### Adjusting pressure in ZrH2 (I4/mmm) until the lattice parameter a matches the target

Target for ZrH2 (I4/mmm): a lattice parameter a of 3.5305 Å, within 0.0050 Å. I change the pressure and calculate each setting with PBE in VASP 6.6.1. Runs are possible at 0, 4, 8 and 16 GPa and at no other setting.

Run 1 at 8 GPa: 3.4952 Å. Result is too low. From physics, pressure usually shortens the lattice parameters. Next I ran 0 GPa, and it gave 3.5393 Å. Target bracketed by 0 GPa and 8 GPa. Next run at 4 GPa, in between: 3.5160 Å. No setting hits the target. 0 GPa and 4 GPa are neighbours, and 3.5305 Å lies between their results, but neither is within tolerance. The closest is 0 GPa with 3.5393 Å. A straight line between the two reaches 3.5305 Å at about 1.5 GPa.